# Finding the pressure that gives SiC (zinc blende) the lattice parameter a I want

Which pressure brings the lattice parameter a of SiC (zinc blende) to 4.3596 Å, within 0.0030 Å, can be answered with PBE calculations in Quantum ESPRESSO 7.5, and that is what was done here. We can run the calculation at 0, 2, 4 and 6 GPa and at no other setting.

The first run, at 0 GPa, gives 4.3793 Å. Because pressure usually shortens the lattice parameters, a result that is too high points toward 4 GPa. Running that setting gives 4.3528 Å.

The target is bracketed by the runs at 0 GPa and 4 GPa. Trying 2 GPa, which lies between the two, gives 4.3658 Å. Both 2 GPa and 4 GPa were run, and the target of 4.3596 Å sits between their results, but neither is close enough to count. Of the two, 2 GPa is closer at 4.3658 Å. Drawing a straight line between the two results gives an estimate of about 3.0 GPa.